Calculations with r2SCAN+SOC in the unnamed plane-wave code are used to find the biaxial strain in the (11-20) plane that brings the band gap of Sr6Li2SbAsO12 (R-3) to 3.73 eV, within 0.02 eV. The geometries used here had been relaxed with r2SCAN. Calculations are available only at the following settings: -1.6, -0.8, 0, +0.8 and +1.6 %.

At 0 %, the first run yields 3.83 eV. A second run is needed to find the direction, since the value is too high. At -1.6 % it gives 3.95 eV. By a linear estimate, the target lies at about +1.33 %. The next run uses the nearest available setting, +1.6 %, and gives 3.68 eV. A straight line through the last two runs reaches the target at about +1.01 %. The nearest available setting, +0.8 %, gives 3.76 eV. Neither +0.8 % nor +1.6 % gives a result within the tolerance, although the target of 3.73 eV lies between their results and no setting exists between them. The closer of the two is +0.8 %, with 3.76 eV. Linear interpolation puts the target near +1.10 %.